Dependence of the lattice parameter c of Si3Ge2PbC2 (P3m1) on pressure

Target: a lattice parameter c of 14.869 Å ± 0.020 Å for Si3Ge2PbC2 (P3m1). Parameter varied: pressure. Method: rev-vdW-DF2, VASP. The protocol allows calculations at 0, 2, 4 and 6 GPa and at no intermediate or further settings.

An initial run at 4 GPa returns 14.744 Å. The current result is too low. It is known that pressure usually shortens the lattice parameters, so the search moves to 0 GPa, where the value is 15.057 Å. Drawing a straight line through the two latest results puts the target near 2.4 GPa, so the next run is at 2 GPa. It gives 14.876 Å. This is within the tolerance, and the search ends.